The aim is to find which of 10 crystals that contain potassium has a mean nearest-neighbour distance of 3.581 Å, to within 0.060 Å. The mean nearest-neighbour distance is calculated for one candidate at a time with MS2 in VASP.

Each candidate's mean atomic mass is known beforehand and is given in the table below.

| candidate | structure | mean atomic mass (u) |
|---|---|---|
| K2SrSb2O7 | I4/mmm | 43.4 |
| KNbO3 | R3m | 36.0 |
| KNaNiF6 | F-43m | 26.1 |
| K2GaBO4 | F-43m | 27.8 |
| KLaZrTiO6 | I-4 | 41.3 |
| KMgBi | P4/nmm | 90.8 |
| KLiNb2O6 | R32 | 32.8 |
| CsKAu2 | P4/mmm | 141.5 |
| KAu | CsCl type | 118.0 |
| KNdMgHg | F-43m | 102.1 |

Among crystals that contain potassium, a higher mean atomic mass has mostly gone with a larger mean nearest-neighbour distance in earlier results. This trend is used to choose which candidate to try.

The first candidate is KAu, whose mean nearest-neighbour distance comes out at 3.400 Å. With the value below the target, a candidate with a higher mean atomic mass is needed, and CsKAu2 (141.5 u) gives 3.562 Å. This crystal is therefore the one being looked for.